Problem: from 12 crystals that contain sulfur, find a crystal with a minimum direct gap of 1.1 eV (tolerance 0.1 eV). The minimum direct gap is computed with PBE in SIESTA 5.4.2 for one candidate at a time. For all candidates the mean atomic mass is known in advance:

| candidate | structure | mean atomic mass (u) |
|---|---|---|
| InCdS2Br | C2/m | 74.25 |
| Cd2SeS | P-4m2 | 83.96 |
| MgZn3TeSe2S | Pm | 67.26 |
| CdHgS2 | P-4m2 | 94.28 |
| NaTaSO2 | P4/mmm | 53.60 |
| MgCdS2 | P4/mmm | 50.21 |
| Pb3TeSeS | Cm | 143.37 |
| SiS2 | I-42d | 30.74 |
| CdS | zinc blende | 72.23 |
| Ca2SeSO6 | Pmn2_1 | 28.72 |
| AgGaS2 | I-42d | 60.43 |
| CdBiS2Br | C2/m | 93.08 |

For crystals that contain sulfur, earlier results suggest that a higher mean atomic mass usually comes with a smaller minimum direct gap, so the choice follows that trend.

The search begins with Pb3TeSeS, and the result is 0.6 eV. Since the value falls short of the target, we turn to a crystal with a lower mean atomic mass, CdHgS2 (94.28 u). Its result is 0.3 eV. The result for CdHgS2 does not follow the rule of thumb, since it is further from the target. The mean atomic mass is only part of the picture, and the search goes on. A candidate with a lower mean atomic mass should bring the value up. The next one is CdS, whose mean atomic mass is 72.23 u, and it gives 1.2 eV. This crystal is the one sought, and the search ends.